The aim is to find the biaxial strain in the (0001) plane that gives ScAlGaInO6 (R3) a minimum direct gap of 3.362 eV, to within 0.030 eV. We run calculations with PBE in GPAW to find it. Before these calculations, the structures had been relaxed with a different method, PBEsol. Only the following settings are possible for the runs: -3, -1.5, 0, +1.5 and +3 %.

We begin with a run at 0 %. It gives 3.177 eV. This is below the target. We cannot yet tell which way to move. A second run at −1.5 % gives 3.286 eV. We draw a straight line through the last two results. It meets the target at about −2.5 %. So we run at −3 %, the closest available setting, and get 3.369 eV. This is within the tolerance of the target, so the search ends.